The question for Al2PN (P3m1) is this: at which share of Al replaced by Ga does its mean nearest-neighbour distance come to 2.034 Å, within 0.002 Å? Calculations with PBEsol in VASP will tell us. The only settings at which we can run the calculation are 0, 25, 50, 75 and 100 %.

We begin at 25 %, where the calculation yields 2.030 Å.

We are below the target and need a second point to see which way to go. At 75 % the calculation gives 2.049 Å.

We know now that the target lies between the values at 25 % and 75 %. A run at 50 %, in between, gives 2.035 Å.

The result therefore lies close enough to the target of 2.034 Å, and we stop after three runs.